# Search for the thickness of a hydrogen-capped film with (001) faces at which Si (diamond) reaches a given minimum direct gap

At which thickness of a hydrogen-capped film with (001) faces does the minimum direct gap of Si (diamond) reach 2.280 eV, within 0.050 eV? Calculations with r2SCAN in GPAW answer this. The available settings are 4.1, 5.4, 6.8 and 8.2 Å. Runs at other settings are not possible.

Starting at 6.8 Å, the result is 1.927 eV.

The result lies below the target, and a single run gives no direction. The run at 8.2 Å gives 1.715 eV.

Wrong direction. Switching to the other side, the run at 5.4 Å gives 2.277 eV.

With this result inside the tolerance, the search for 2.280 eV is complete.